Search over the share of Pd replaced by Ni for Pd2Ge (P-62m), target formation energy -0.3081 eV/atom, tolerance 0.0020 eV/atom. Method MACE-MPA-0, program MACE 0.3.16. Settings that can be run are limited to 0, 33.3, 50, 83.3 and 100 %.

Run 1, at 33.3 %, gives -0.3924 eV/atom. The value is below the target, and the direction is not yet known. Second run at 50 % gives -0.3341 eV/atom. Right direction, too short a step. Run at 100 %: -0.3027 eV/atom. Target bracketed by 50 % and 100 %. Run at 83.3 % gives -0.3081 eV/atom. The target was -0.3081 eV/atom, and this result is within tolerance. Done.